The aim is to find, among 10 crystals of four elements, one whose mean nearest-neighbour distance is 1.938 Å within 0.040 Å. Candidates are done one at a time, with PBE in VASP 6.6.1.

For all candidates the mean atomic mass is known in advance.

| candidate | mean atomic mass (u) |
|---|---|
| Li2BiSbTe4 (Pmma) | 107 |
| Pt2PbTeS2 (P-4m2) | 132 |
| HfMn2SnO6 (R3) | 50 |
| LuScAl2O6 (I-42m) | 37 |
| Mg2Te3C2O3 (C2) | 50 |
| Al2Ga3AsP4 (Imm2) | 46 |
| Cs2SnI4Cl2 (I4/mmm) | 107 |
| ZrSnPb2O6 (R3m) | 72 |
| Pb2Te2SeS (C2/m) | 130 |
| Hg8Te3Se2S3 (P4mm) | 140 |

Earlier results for crystals of four elements show that a higher mean atomic mass mostly goes with a larger mean nearest-neighbour distance. This guides the choice among the candidates.

Hg8Te3Se2S3 goes first and gives 2.736 Å. Since this exceeds the target, the search moves to a lower mean atomic mass. HfMn2SnO6 has 50 u and gives 2.071 Å. The result lies above the target. Next is LuScAl2O6, with a lower mean atomic mass of 37 u. It gives 1.940 Å. This is the crystal that was sought. The search ends.